## Searching among crystals of space group Pmm2 that contain nitrogen for a chosen band gap

The aim of this search is to find which of 8 crystals of space group Pmm2 that contain nitrogen has a band gap of 1.31 eV, within 0.05 eV. The band gap is calculated with rev-vdW-DF2 in Quantum ESPRESSO 7.5 for one candidate at a time.

Earlier calculations provide the volume per atom of each candidate, and the table below summarises them.

```
candidate,volume per atom (Å³)
B5Sb3N8,13.4
AlB3As2N2,13.7
InB3As2N2,14.6
GaB3As2N2,14.0
B2PN,12.5
GaBN2,11.4
In2B2PN3,15.4
B2AsN,13.7
```

For crystals of space group Pmm2 that contain nitrogen, it is known from earlier results that the volume per atom and the band gap mostly move in opposite directions: those with a larger volume per atom tend to have a smaller band gap. This served as a guide in choosing. As a starting point, GaBN2 is calculated, giving a band gap of 2.25 eV. With the result too high, B2PN is chosen next for its larger volume per atom of 12.5 Å³. It gives 1.32 eV. Since this lies within the tolerance, the crystal in question is the one sought, and the search stops after two runs.